Task: find the pressure at which the lattice parameter c of Os2B3C (Pmn2_1) reaches 4.4823 Å, within 0.0020 Å. Calculations with MACE-MPA-0 in MACE 0.3.16. Runs are available only at 0, 4, 8 and 12 GPa.

Start at 0 GPa. Result: 4.5152 Å. 4 GPa was chosen next because pressure usually shortens the lattice parameters and the value so far is too high. It gives 4.4988 Å. A line through the last two results gives about 8.0 GPa. Nearest setting is 8 GPa, result 4.4833 Å. This is within the tolerance around the target of 4.4823 Å, so the search ends here after three runs.

The runs so far are listed below in chronological order.

| pressure (GPa) | c (Å) |
|---|---|
| 0 | 4.5152 |
| 4 | 4.4988 |
| 8 | 4.4833 |